Determination of the share of Zn replaced by Hg at which ZnSe (wurtzite) attains a target mean nearest-neighbour distance

It was to be determined at which share of Zn replaced by Hg the mean nearest-neighbour distance of ZnSe (wurtzite) comes to 2.45 Å within 0.01 Å. Calculations were performed with LAMMPS 22 Jul 2025 at the Stillinger-Weber level. For this search, computations are limited to the settings 0, 25, 50, 75 and 100 %.

Initially, 50 % was used, and 2.50 Å was obtained. With the value above the target and only one run available, a second point was required. At 100 %, 2.63 Å was obtained.

A straight line through the last two runs reaches the target at about 31 %. The nearest available setting, 25 %, was used next and gave 2.47 Å. The last step went in the right direction but not far enough. The next run was therefore made further on, at 0 %, and gave 2.45 Å. The search was concluded at 0 %, where 2.45 Å meets the target of 2.45 Å. Altogether, four runs were needed.